Exercise: the biaxial strain in the (001) plane that gives Mn2CoNi (Pmmm) a chosen mean nearest-neighbour distance

The mean nearest-neighbour distance of Mn2CoNi (Pmmm) is to reach 2.420 Å, within 0.002 Å, by a suitable choice of biaxial strain in the (001) plane. Calculations with PBEsol in VASP find it. We may compute the crystal at -1.5, -1, -0.5 and 0 % and at no other setting.

At −1 %, the first run gives 2.428 Å. With the value too high and given that stretching a crystal usually moves its atoms apart, the search moves to −1.5 %. Result: 2.416 Å. No setting meets the tolerance. The target 2.420 Å lies between the results for the neighbours −1.5 % and −1 %, but neither is close enough. The nearer is −1.5 %, with 2.416 Å, and a straight line between the two reaches 2.420 Å at about −1.33 %.